# Using the biaxial strain in its plane to bring the band gap of WTeSe (single layer) to a chosen value

We used GPAW 26.7.0 with LDA to work out which biaxial strain in its plane gave WTeSe (single layer) a band gap of 1.39 eV, allowing 0.03 eV either way. Only the settings 0, +1.2, +2.4 and +4.8 % are admissible for the calculations.

We started at 0 % and got 1.50 eV. That first run, at the outermost setting, gave a value that was too high. Nothing lay past it, so we went the other way to +1.2 %, and the result was 1.40 eV. So we had hit the target within the tolerance and stopped.